Determination of the biaxial strain in the (0001) plane that yields a prescribed minimum direct gap in LiBiO3 (R-3c)

A sequence of runs with HSE06@PBE in GPAW is carried out to identify the biaxial strain in the (0001) plane at which the minimum direct gap of LiBiO3 (R-3c) equals 1.791 eV within 0.020 eV. The geometries used here had been obtained beforehand by relaxation with PBEsol. The settings considered here are restricted to -3, -2, -1 and 0 %.

An initial run is made at 0 % and results in 1.750 eV. The first calculation used the setting at one end of the range and gave a value below the target. The search was accordingly restricted to the remaining side, where -2 % yielded 1.899 eV.

A straight line through the last two runs reaches the target at about -0.6 %. The nearest available setting, -1 %, gives 1.834 eV. The search therefore ends without a suitable setting. Although 1.791 eV is bracketed by the results for -1 % and 0 %, neither is close enough. 0 % comes nearest, giving 1.750 eV. By linear interpolation, the target would be reached at about -0.5 %.

The following table gathers every run reported here, in order of execution.

| strain (%) | minimum direct gap (eV) |
|---|---|
| 0 | 1.750 |
| -2 | 1.899 |
| -1 | 1.834 |